Locating a prescribed band gap among crystals that contain zinc

The task is to identify, among 12 crystals that contain zinc, one with a band gap of 0.39 eV within 0.07 eV. Calculations with r2SCAN in the unnamed code are carried out for one candidate at a time. The table below records the mean nearest-neighbour distance of the candidates, taken from earlier calculations.

| candidate | mean nearest-neighbour distance (Å) |
|---|---|
| Zn3CdTe2Se2 (P3m1) | 2.5541 |
| TiZnCu2S4 (Pmn2_1) | 2.2914 |
| Zn2CdSb2 (P-3m1) | 2.7958 |
| Zn3CdSe2S2 (P3m1) | 2.4150 |
| ZnCr2S4 (spinel) | 2.3535 |
| Zn5HgTe5S (P3m1) | 2.5913 |
| MgZr4ZnO10 (Amm2) | 2.0232 |
| Ti3Zn2W (P4/mmm) | 2.7176 |
| Mg5ZnAl2 (Amm2) | 2.9521 |
| Zn3HgSe4 (Cm) | 2.4796 |
| Zn2CdWO6 (Imm2) | 1.9289 |
| ZnO (rock salt) | 2.1338 |

For crystals that contain zinc, a larger mean nearest-neighbour distance has mostly been accompanied by a smaller band gap in earlier results. This relation is used to direct the search. The search started from Zn5HgTe5S, for which the calculated band gap is 0.27 eV. The result lies below the target. Accordingly, Zn3CdTe2Se2 was selected, whose mean nearest-neighbour distance of 2.5541 Å is smaller. Its calculation yielded 0.43 eV. As this agrees with the target of 0.39 eV, the crystal in question is the one sought, found after two runs.